Target: a band gap of 4.57 eV, within 0.20 eV. Candidates: 8 crystals that contain antimony. Method: mBJ in VASP, one calculation per candidate. For the record, PBEsol was used to relax the crystal structures before these values were calculated.

The mean atomic mass of each candidate is already known and is listed below.

```
candidate	structure	mean atomic mass (u)
LiSbO3	R-3	35.34
AlBSbP	I2_12_12_1	47.63
B2SbP	R3m	43.59
KSbO3	R-3	41.77
NaSbO3	R-3	38.55
Al5InSb6	Pm	81.69
In5SbP4	I-4	81.98
AlSb	zinc blende	74.37
```

Earlier results for crystals that contain antimony show that those with a higher mean atomic mass mostly have a smaller band gap, which helps guide the choice.

The first candidate is AlSb, with a band gap of 1.75 eV.

Since the value falls short, we turn to B2SbP, with a lower mean atomic mass of 43.59 u. The result is 0.81 eV.

Here the rule of thumb fails: B2SbP lands further from the target. Mean atomic mass is clearly only part of the picture. The search continues. Since the value falls short, we turn to LiSbO3, with a lower mean atomic mass of 35.34 u. The result is 4.71 eV.

This is the crystal we were looking for, found after three runs.